## Target elastic constant C11 among crystals of space group P6_3/mmc

One candidate at a time, PBE calculations in CP2K 2026.2 give the elastic constant C11 of 8 crystals of space group P6_3/mmc, until one reaches 42.11 GPa within 7.00 GPa.

Earlier calculations give the formation energy of each candidate, listed below.

| candidate | formation energy (eV/atom) |
|---|---|
| LaMoGe3 | −0.4155 |
| Ti2AlN | −1.2236 |
| NaLiS2 | −0.8991 |
| LaLuO3 | −3.4346 |
| LiNbBr3 | −0.8748 |
| LiNbCl3 | −1.1398 |
| Ba3BiP | −0.9097 |
| Ba3BiAs | −0.8828 |

For crystals of space group P6_3/mmc, earlier results show that a higher formation energy mostly goes with a lower elastic constant C11, and the choice of candidates follows this.

LiNbBr3 comes first and gives 27.34 GPa. This is too low, so a crystal with a lower formation energy is next: Ba3BiP, at −0.9097 eV/atom. It gives 37.25 GPa. The result meets the target of 42.11 GPa within tolerance, and the search ends with this crystal after two runs.